Crystals that contain cobalt screened for mean nearest-neighbour distance

Which of 8 crystals that contain cobalt has a mean nearest-neighbour distance of 2.498 Å, within 0.007 Å? The mean nearest-neighbour distance is calculated with WC in GPAW, one candidate at a time.

The mean atomic mass of each candidate is known in advance:

```
candidate              mean atomic mass (u)
ZrCo6Si2Ge4 (P-6m2)                      61
ZrCoP (half-Heusler)                     60
MnAlCo2 (Heusler)                        50
ZrCoAs (half-Heusler)                    75
ZrGa5Co (P4/mmm)                         71
NbCo2Ni (P4/mmm)                         67
ZrCoSb (half-Heusler)                    91
ZrCoBi (half-Heusler)                   120
```

Earlier results show a trend for crystals that contain cobalt. Those whose mean atomic mass is higher mostly have a larger mean nearest-neighbour distance, and this guides the selection.

First, ZrCo6Si2Ge4 is calculated. Its mean nearest-neighbour distance is 2.406 Å. That is too low, so a crystal with a higher mean atomic mass comes next: ZrCoAs, with a mean atomic mass of 75 u. It gives 2.502 Å. This crystal fits the requirement within the tolerance, which completes the search after two runs.